We search for the biaxial strain in the (100) plane that sets the mean nearest-neighbour distance of Hf4NbN5 (I4/mmm) to 2.243 Å within 0.003 Å. Each run uses PET-OMat-S in UPET. Calculations are available only at -2.4, -1.2, 0, +1.2 and +2.4 %.

We start at 0 %. This gives 2.235 Å. The current result is too low. It is known that stretching a crystal usually moves its atoms apart. This points to +1.2 %, which yields 2.243 Å. This is within the tolerance, so no further run is needed.